The biaxial strain in the (0001) plane at which the density of TaWSe2S2 (P3m1) reaches 8.58 g/cm³ within 0.02 g/cm³ is sought. It is determined by PBE+D3(BJ) calculations with VASP 6.6.1. Results can be obtained at -2.4, -1.6, -0.8 and 0 % and at no intermediate or additional settings.

At −0.8 %, a value of 8.54 g/cm³ is obtained.

It is known that stretching a crystal usually lowers its density. With the current value too low, −2.4 % was therefore chosen next, and 8.78 g/cm³ was obtained.

A run at −1.6 %, between −2.4 % and −0.8 % where the target lies, yields 8.65 g/cm³.

The target of 8.58 g/cm³ is bracketed by the adjacent settings −1.6 % and −0.8 %, neither of which is close enough. The best available result is therefore 8.54 g/cm³, from −0.8 %. A straight line between the two results reaches 8.58 g/cm³ at approximately −1.09 %.